PBEsol calculations in GPAW 26.7.0, one candidate at a time, are used to find which of 9 crystals that contain chromium reaches a maximum zone-centre phonon frequency without LO shift of 310 cm⁻¹ within 20 cm⁻¹.

Previously calculated mean nearest-neighbour distances of the candidates are given below.

| candidate | mean nearest-neighbour distance (Å) |
|---|---|
| LiCrRu2 (Heusler) | 2.4975 |
| CrMoC2 (P-3m1) | 2.0833 |
| MnCr3AlGa (P4mm) | 2.4242 |
| CrRu2Si (Heusler) | 2.5379 |
| CrFe3 (P-6m2) | 2.4045 |
| Cr2C (CdI2 type) | 1.9389 |
| CrC (rock salt) | 2.0156 |
| TiCrSi2 (Imm2) | 2.4725 |
| CrB2 (P6/mmm) | 1.8874 |

Earlier results show that crystals that contain chromium with a larger mean nearest-neighbour distance mostly have a lower maximum zone-centre phonon frequency without LO shift. The selection follows this trend.

1. LiCrRu2 is tried first, with a maximum zone-centre phonon frequency without LO shift of 525 cm⁻¹.
2. The value is too high. CrRu2Si, with a larger mean nearest-neighbour distance (2.5379 Å), gives 305 cm⁻¹.

The search stops here: this is the crystal sought.